Choice of a crystal with a prescribed bulk modulus from crystals that contain tin

I searched 13 crystals that contain tin for a bulk modulus of 40 GPa within 1 GPa. The bulk modulus of each candidate was computed individually with PET-MAD-S 1.6+D3(BJ) in UPET 0.3.1. For each candidate, the volume per atom was already available from earlier calculations. These values are as follows.

```
candidate	structure	volume per atom (Å³)
ZrSn3Se2S6	C2/m	23.746
HfSn3SeS7	P3m1	23.257
ZrSn3Se3S5	P1	24.180
TiSnSe4	P3m1	24.265
Zn4Ge2SnPbAs8	C2	23.804
PtSnS4	C2/m	20.832
GeSnTeS3	P1	27.857
TiSnO3	P4mm	13.065
Sn4SeS7	P3m1	23.253
Ba2SnPbF8	P4mm	17.167
Sn2Se3S	P3m1	25.236
CsRbSnF6	P3m1	17.701
PtSnSe2S2	Pm	22.155
```

In earlier results for crystals that contain tin, those with a larger volume per atom mostly had a lower bulk modulus. I relied on this when choosing the next candidate.

1. A first calculation for GeSnTeS3 gave 22 GPa.
2. As the result was below the target, the next candidate needed a smaller volume per atom. PtSnSe2S2, with 22.155 Å³, gave 43 GPa.
3. I estimated the required volume per atom at about 22.970 Å³ with a straight line through the last two points. Sn4SeS7, at 23.253 Å³, was the closest match left and gave 40 GPa.

That places the crystal within the tolerance, and the search among the candidates ended there.